**Finding a wanted density among crystals of space group P4mm**

Which of 10 crystals of space group P4mm has a density of 6.180 g/cm³, to within 0.100 g/cm³? We calculate the density one candidate at a time with PBEsol in VASP.

The mean atomic mass is already known for every candidate and is listed below.

| candidate | mean atomic mass (u) |
|---|---|
| NbReW2 | 161.70 |
| TiTaCr2C2 | 59.47 |
| NiPd | 82.56 |
| Ba2VAsN4 | 57.07 |
| Zn2Ni2SbAs | 74.14 |
| Mn2Cu2SbAs | 72.27 |
| Co8Sb3As | 75.97 |
| TaV2MoGe2 | 87.34 |
| TaWSi2Ge2 | 94.37 |
| PbZrO3 | 69.28 |

Earlier work on crystals of space group P4mm shows that their densities mostly grow with their mean atomic masses, so the mean atomic mass of a candidate is a fair guide to its density.

For Mn2Cu2SbAs, the first candidate, the density is 8.030 g/cm³. We need a lower value, so we choose Ba2VAsN4 with its lower mean atomic mass of 57.07 u. It gives 6.111 g/cm³. The search ends here, since this crystal is the one sought.